Among 15 films with (0001) faces, a crystal with an ionisation energy of 4.9 eV (tolerance 0.1 eV) is sought. Candidates are calculated one after the other with PBEsol using VASP.

In the following table, the band gap known from earlier calculations is shown for each candidate.

| candidate | crystal structure | film | band gap (eV) |
|---|---|---|---|
| In2S3(0001) | R-3c | 8.8 Å | 1.75 |
| Sc2O3(0001) | P-3m1 | 11.1 Å | 3.84 |
| YOF(0001) | R-3m | 12.5 Å | 4.62 |
| Al2O3(0001) | R-3c | 8.7 Å | 4.85 |
| MgTiO3(0001) | R-3 | 18.5 Å | 3.55 |
| Si2SO3(0001) | – | 7 Å, S at the surface | 2.86 |
| CO2(0001) | P3_221 | 7.7 Å | 5.30 |
| Na3Sb(0001) | P6_3/mmc | 14.2 Å | 0.54 |
| In2O3(0001) | – | 10 Å, In at the surface | 1.41 |
| Y3AlO6(0001) | – | 10 Å, Al at the surface | 4.05 |
| TlMo3Te3(0001) | P6_3/m | 9.1 Å | 0.15 |
| Lu2S3(0001) | R-3c | 9.0 Å | 2.32 |
| SiGe(0001) | P6_3/mmc | 6.4 Å, H-capped | 1.41 |
| GdCl3(0001) | P6_3/m | 4.0 Å | 2.82 |
| Sn(0001) | P6_3/mmc | 3.8 Å, H-capped | 0.65 |

In earlier results for films with (0001) faces, the band gap and the ionisation energy mostly rise together: a larger band gap is accompanied by a higher ionisation energy. The choice of candidates follows this trend.

1. The first candidate is YOF(0001), and its ionisation energy comes out as 6.4 eV.
2. Too high a value calls for a smaller band gap, and Si2SO3(0001), with 2.86 eV, is calculated next, yielding 7.1 eV.
3. With Si2SO3(0001), the distance to the target increases, so the band gap cannot be the only relevant quantity. The search is carried on. Since the result is too high, a smaller band gap is required. The candidate Na3Sb(0001) (0.54 eV) gives 2.8 eV.
4. By a straight line through the last two points, the target lies near a band gap of 1.67 eV. In2S3(0001), with 1.75 eV, comes closest and gives 6.8 eV.
5. Since the result is too high, a smaller band gap is required. The candidate In2O3(0001) (1.41 eV) gives 6.6 eV.
6. As the value lies above the target, Sn(0001) is selected, having a smaller band gap of 0.65 eV. It gives 4.9 eV.

The search is ended here, since this crystal is the one sought. It was found after six runs.